Question: what pressure gives Ga3InO6 (Cm) a band gap of 1.626 eV, within 0.020 eV? Runs at several settings with PBEsol in VASP answer it. Only the following settings can be run: 0, 1.5, 3, 4.5 and 6 GPa.

Run 1 is at 1.5 GPa. It gives 1.807 eV.

The value is above the target. With a single point the direction is not yet known, so we try 0 GPa next and get 1.633 eV.

Since this lies within the tolerance, the setting is accepted and the search ends.